For MoSe2 (P6_3/mmc), the question is which biaxial strain in the (0001) plane gives an effective electron mass of 0.454 mₑ, with a tolerance of 0.005 mₑ. The runs use PW91 in FLEUR MaX-R8.1. Before these calculations, the structures were relaxed with a different method, PBE+D3(BJ). Calculations are available only at -3, -2, -1 and 0 %.

The calculation at −1 %, the first in the series, gives 0.488 mₑ. This is above the target. One run does not show which way to go, so a second run is made at −3 %. It gives 0.426 mₑ. Drawing a straight line through the last two results puts the target near −2.1 %. The run is made at −2 %, the nearest available setting, and gives 0.455 mₑ. The result is within the tolerance, and with that the search is complete after three runs.